## Identifying which of the films that contain cadmium meets a set electron affinity

This search looked for a crystal among 8 films that contain cadmium whose electron affinity was 4.029 eV to within 0.020 eV. Each candidate was calculated separately with r2SCAN+D4 in VASP 6.6.1. These calculations started from structures that had already been relaxed with r2SCAN.

For each candidate, band gap was available from earlier calculations and is shown here.

```
candidate       crystal structure    film  band gap (eV)
CdSe(10-10)              wurtzite  11.2 Å           1.56
CsCdBr3(10-10)           P6_3/mmc  19.8 Å           3.66
MgCdS2(11-20)                 R3m   8.1 Å           2.90
HgCdTe2(110)               Pmc2_1  11.9 Å           1.09
Cd2TeSe(100)               P4/nmm   8.3 Å           1.32
CdP2(010)                  Pna2_1  11.0 Å           1.09
ZnCd2SeS2(100)              I-4m2   8.1 Å           1.95
CdTe(10-10)              wurtzite   7.9 Å           1.80
```

Among films that contain cadmium, a larger band gap had mostly gone with a smaller electron affinity in earlier results, and the choice was guided by this.

1. The first candidate was MgCdS2(11-20), with an electron affinity of 3.635 eV.
2. To bring the value up toward the target, ZnCd2SeS2(100) was taken next for its smaller band gap of 1.95 eV. The result was 4.026 eV.

Its result lay close enough to the target of 4.029 eV, so this was the crystal that was looked for.